Problem: at which shear strain between [001] and [100] does the Fermi velocity of PtRu (P4/mmm) reach 7.271 ×10⁵ m/s, within 0.050 ×10⁵ m/s? Calculations with HSE06 in VASP 6.6.1 answer this. Only the following settings are available for calculation: 0, +1.12, +2.25 and +3.38 %.

First run: +1.12 %, result 7.432 ×10⁵ m/s.

Since the value exceeds the target and one run gives no direction, the next run is at +2.25 %. The result is 7.379 ×10⁵ m/s.

Right direction, too short a step. The next run, at +3.38 %, gives 7.117 ×10⁵ m/s.

Result: no setting is within the tolerance. The target 7.271 ×10⁵ m/s is bracketed by the neighbours +2.25 % and +3.38 %, but both miss it. Closest: +2.25 %, with 7.379 ×10⁵ m/s. Linear estimate for the target: about +2.7 %.